Which pressure brings the lattice parameter b of NiPd3Ge4 (Pm) to 3.546 Å, within 0.004 Å? PBE calculations in CP2K give the answer. The only available settings are 0, 2.5, 5, 7.5 and 10 GPa.

A first run at 10 GPa yields 3.524 Å. Because pressure usually shortens the lattice parameters, a value that is too low points to 7.5 GPa as the next setting. It gives 3.544 Å. The result is within tolerance, which ends the search after two runs.